Searching crystals of space group I-4 for a wanted band gap

Among 10 crystals of space group I-4, I'm looking for one whose band gap comes to 3.199 eV, within 0.100 eV. Method: WC in Quantum ESPRESSO 7.5, one candidate per run. The crystal structures were relaxed with PBEsol beforehand. Known mean atomic mass for all candidates:

| candidate | mean atomic mass (u) |
|---|---|
| HgAl2Se4 | 81.5 |
| ZrSnS4 | 56.4 |
| RbLaAu4O8 | 81.4 |
| WMoPb2O8 | 68.5 |
| ZrHfTiSiO8 | 39.5 |
| LiGeBO4 | 22.1 |
| LiGeBSe4 | 58.0 |
| ZrHfTiGeO8 | 43.2 |
| RbKTc2O8 | 37.2 |
| ZrHfGe2O8 | 45.2 |

Earlier results for crystals of space group I-4 show that those with a higher mean atomic mass mostly have a smaller band gap. That guides which candidate to try.

The first run is for HgAl2Se4: 1.407 eV. That's too low, so next is a crystal with a lower mean atomic mass: ZrSnS4, at 56.4 u. It gives 1.349 eV. Against the rule of thumb, ZrSnS4 moved away from the target. Mean atomic mass is a guide, not the whole story. We are below the target and therefore move to a lower mean atomic mass. For RbKTc2O8, at 37.2 u, we find 3.537 eV. The last two results, joined by a straight line, point to a mean atomic mass of about 40.2 u. Among the candidates left, ZrHfTiSiO8 is nearest, with 39.5 u, and gives 3.193 eV. This result fits, so this crystal is the answer and the search ends.